Target: work function = 3.985 eV ± 0.060 eV. Candidates: 11 films with (11-20) faces that contain carbon. Method: PBE in the unnamed code, one candidate per run.

Values of mean nearest-neighbour distance for the candidates, from earlier calculations:

| candidate | crystal structure | film | mean nearest-neighbour distance (Å) |
|---|---|---|---|
| Ti4Al2CN(11-20) | P-3m1 | 6.1 Å | 2.1978 |
| TiNb3C2N2(11-20) | P-6m2 | 7.6 Å | 2.0886 |
| TaNbCN(11-20) | R3m | 4.7 Å | 2.1436 |
| MoSiC2(11-20) | P3m1 | 4.7 Å | 1.8698 |
| HfTiCN(11-20) | R3m | 9.5 Å | 2.0986 |
| Ge3C(11-20) | P-6m2 | 3.6 Å | 2.0631 |
| GeC(11-20) | R-3m | 9.8 Å | 1.7378 |
| WSi3C4(11-20) | P3m1 | 7.8 Å | 1.8598 |
| Si5C3(11-20) | R3m | 6.4 Å | 1.8375 |
| TiTaC2(11-20) | R-3m | 6.2 Å | 2.0856 |
| HfNbCN(11-20) | R3m | 4.8 Å | 2.1591 |

Rule from earlier results, limited to films with (11-20) faces that contain carbon: a larger mean nearest-neighbour distance mostly goes with a smaller work function. This rule guides the choice.

1. Starting with Si5C3(11-20), the calculated work function is 4.745 eV.
2. Too high. Next: Ge3C(11-20), with a larger mean nearest-neighbour distance (2.0631 Å). Result: 4.340 eV.
3. The result exceeds the target. The next candidate has a larger mean nearest-neighbour distance: HfNbCN(11-20) (2.1591 Å), giving 3.686 eV.
4. A linear estimate gives about 2.1152 Å for the mean nearest-neighbour distance required. Among the candidates not yet calculated, HfTiCN(11-20) is closest at 2.0986 Å. Its result is 3.300 eV.
5. For HfTiCN(11-20) the value departs from the target against the expected trend. Factors other than the mean nearest-neighbour distance evidently contribute, and the search proceeds. Since the value lies below the target, TiTaC2(11-20) is chosen for its smaller mean nearest-neighbour distance of 2.0856 Å. It yields 4.000 eV.

This is the crystal sought. The search is complete after five runs.